## Adjusting the minimum direct gap of AlBAsN (R3m) by varying the biaxial strain in the (10-10) plane

Here the aim is to adjust the biaxial strain in the (10-10) plane until the minimum direct gap of AlBAsN (R3m) comes within 0.020 eV of 1.050 eV. Each run is a calculation with LAK in VASP 6.6.1. The calculations can be carried out only at the following settings: 0, +0.8, +1.6 and +2.4 %.

We begin at 0 % and obtain 1.351 eV. Since the first run sat at the edge of the available settings and its value was too high, the remaining settings all lie on one side. Of these, +0.8 % is tried next and gives 1.210 eV. The last two runs define a straight line, which crosses the target at approximately +1.71 %. At the nearest available setting, +1.6 %, we obtain 1.062 eV. The value agrees with the target of 1.050 eV within the tolerance, which concludes the search after three runs.